We look for the thickness of a film with (001) faces at which KNaTe (Pnma) has an ionisation energy of 3.482 eV, within 0.020 eV, and run PBE calculations in VASP 6.6.1 to find it. Runs exist only at the following settings: 4.7, 9.4, 14.1 and 18.8 Å.

At 4.7 Å, the first calculation yields 3.176 eV.

A value that is too low at the outermost setting leaves only one direction open. The search therefore tries 9.4 Å next and obtains 3.479 eV. This lies within the tolerance, so the search stops.